The aim here is to find the pressure at which CdHgTeS (P4/mmm) has a density of 8.609 g/cm³, give or take 0.020 g/cm³. Each run uses PBEsol in the unnamed plane-wave code. For this, the options are 0, 1.5, 3 and 4.5 GPa, with nothing outside that list.

The search opens with a run at 4.5 GPa. The result is 8.748 g/cm³. So far the result is too high, and pressure raises the density. That points to 1.5 GPa, and the run there gives 8.432 g/cm³.

The last two runs, joined by a straight line, suggest about 3.2 GPa. At 3 GPa, the nearest setting on offer, the result is 8.596 g/cm³. Close enough to 8.609 g/cm³, so no further runs are needed.